### Picking a crystal by its defect formation energy from among point defects in crystals that contain scandium

I had 10 point defects in crystals that contain scandium and wanted one with a defect formation energy of 2.66 eV, give or take 0.20 eV. Using r2SCAN in the unnamed plane-wave code, I calculated the defect formation energy for one candidate after another.

Earlier calculations already give the outward shift of the neighbours of each candidate, and I have collected them in the table below.

| candidate | crystal structure | defect | mean outward shift of neighbours (Å) |
|---|---|---|---|
| ScInTe2 | R3m | Te vacancy (site 1 of 2), cell of 27 atoms | 0.2 |
| ScNi2 | cubic Laves | Ni-on-Sc antisite, cell of 24 atoms | −0.1 |
| Sc3TiN4 | Pm-3m | Ti vacancy, cell of 31 atoms | 0.2 |
| ScAl2 | cubic Laves | Al-on-Sc antisite, cell of 24 atoms | 0.0 |
| Sc4InN3 | P6_3/mmc | N vacancy (site 2 of 2), cell of 47 atoms | 0.1 |
| ScAl2N3 | P6_3mc | N vacancy (next to 1 Al and 3 Sc), cell of 47 atoms | −0.1 |
| Sc3Ga2InN6 | Cm | Ga vacancy (site 2 of 2), cell of 23 atoms | 0.1 |
| ScZn3AlO6 | R3m | Al-on-Zn antisite (site 2 of 3), cell of 33 atoms | −0.2 |
| Sc5Ta5Ge6 | Pm | Ge vacancy (site 1 of 6), cell of 31 atoms | 0.0 |
| NaScNCl | R3m | Sc-on-Na antisite, cell of 52 atoms | −0.1 |

To pick the next candidate, I leaned on a pattern seen in earlier results for point defects in crystals that contain scandium: where the outward shift of the neighbours is larger, the defect formation energy is mostly higher as well.

I began with the Ti vacancy in Sc3TiN4 and got 4.16 eV.

That is too high, so next comes a crystal with a smaller outward shift of the neighbours: the Ga vacancy in Sc3Ga2InN6, with 0.1 Å. It gives 6.34 eV.

The result for the Ga vacancy in Sc3Ga2InN6 moved away from the target, against the rule of thumb, so the outward shift of the neighbours is not all that counts. I carried on with the search. Since the value is too high, I chose the Ni-on-Sc antisite in ScNi2, with an outward shift of the neighbours of −0.1 Å, which is smaller. The result is −0.43 eV.

The result is below the target, so I picked the Al-on-Sc antisite in ScAl2, whose outward shift of the neighbours is larger at 0.0 Å. It gives 2.74 eV.

This crystal fits the target of 2.66 eV, and I stopped there after four runs.